Finding the biaxial strain in the (001) plane at which BaZr2SnO6 (Pmm2) reaches a target volume per atom

The goal is a volume per atom of 14.68 Å³ for BaZr2SnO6 (Pmm2), within 0.02 Å³, by adjusting the biaxial strain in the (001) plane. The runs below were done with PET-MAD-S 1.6 in UPET. Runs can be set up at -1, -0.5, 0, +0.5 and +1 %, but not at any setting other than these.

A first run at 0 % comes out at 14.76 Å³. The value so far is too high. Since stretching a crystal usually gives it more volume, the next setting to try is -1 %, which gives 14.61 Å³. Fitting a straight line to the last two runs gives roughly -0.53 %. Taking the nearest available setting, -0.5 %, the result is 14.68 Å³. That falls within the tolerance around the target, which ends the search.